Which share of Cu replaced by Ag gives CuCSN (R3m) the wanted lattice parameter a

Finding the share of Cu replaced by Ag at which the lattice parameter a of CuCSN (R3m) is 4.2486 Å, within 0.0200 Å, took several r2SCAN calculations in the unnamed plane-wave code, which I describe below. Runs are possible only at 0, 33.3, 66.7 and 100 %, so that is the set of settings to choose from.

At 66.7 %, the first calculation came out at 4.0879 Å. This was below the target, but with only one run I could not tell which direction to take, so I tried 100 % next and got 4.2492 Å.

Since this lies within the tolerance, the search was complete after two runs. An interpolation between the runs puts exactly 4.2486 Å at around 99.9 %.